Which strain along [11-20] under uniaxial stress gives Si (P6_3/mmc) a band gap of 0.807 eV, within 0.020 eV, is the question here, and calculations with HSE06 in Quantum ESPRESSO settle it. The crystal structures rest on a relaxation with r2SCAN, carried out before the present calculations. Runs are available at 0, +0.5, +1 and +1.5 % and at no other settings.

The search starts at 0 %, where the result is 0.995 eV. With the first run at the edge of the range and its value too high, every remaining candidate lies on one side. The search turns to +0.5 % and obtains 0.916 eV. A linear estimate places the target at about +1.19 %. Taking the nearest available setting, +1 %, we obtain 0.839 eV. The last step helps but does not reach the target. Moving on to +1.5 % yields 0.762 eV. The neighbouring settings +1 % and +1.5 % give results on either side of 0.807 eV, but neither falls within the tolerance. The closer of the two is +1 %, with 0.839 eV. A straight line between the two results reaches the target at about +1.21 %.